A crystal with a specified longitudinal speed of sound from among crystals of 5 elements

Among 13 crystals of 5 elements, we searched for one with a longitudinal speed of sound of 6.823 km/s, within 0.100 km/s, calculating one candidate at a time with MACE at the MACE-MPA-0 level. For each candidate, the table below gives the volume per atom obtained in earlier calculations.

| candidate | volume per atom (Å³) |
|---|---|
| Li3ScMo2As2O14 (P-1) | 12.5 |
| BaSrCuTeO2 (P4mm) | 21.2 |
| AlGa2InBi2As2 (Pm) | 29.9 |
| Zr3HfTe2S2O4 (P1) | 16.8 |
| Sc3ZnGaCdO8 (R3m) | 12.5 |
| Sr6Li2SbAsO12 (R-3) | 14.1 |
| ZnAl2Ga2CdO8 (Imm2) | 10.8 |
| La2Sc8AlInN12 (C2/m) | 12.6 |
| Ni2PtRuSi2Ge2 (Pm) | 14.2 |
| BaSrHfTiO6 (Pmmm) | 13.6 |
| Mn6ZnHgCN (P4mm) | 12.1 |
| Zr2Ta2PC2N (P4/mmm) | 12.8 |
| KSrNbPO6 (F-43m) | 11.4 |

In earlier results for crystals of 5 elements, crystals with a larger volume per atom mostly had a lower longitudinal speed of sound, which guides the selection here. We began with Sr6Li2SbAsO12, whose longitudinal speed of sound comes out as 5.707 km/s. Being too low, this led us to a candidate with a smaller volume per atom, namely ZnAl2Ga2CdO8 (10.8 Å³), for which the calculation gives 6.833 km/s. The search therefore ends with this crystal, which is the one that was sought.